## Setting the strain normal to the plane of PdIr2 (I4/mmm) by varying the biaxial strain in the (001) plane

We search for the biaxial strain in the (001) plane that sets the strain normal to the plane of PdIr2 (I4/mmm) to -0.91 % within 0.20 %. Each run uses PBEsol in VASP 6.6.1. Calculations are available only at -1.6, -0.8, +0.8 and +1.6 %.

Our first run uses -0.8 % and returns 0.85 %. The result to date is too high. The next step follows from the fact that a crystal that is stretched in a plane usually gets thinner across it. Setting +0.8 % gives -0.86 %. This is within the tolerance, so no further run is needed.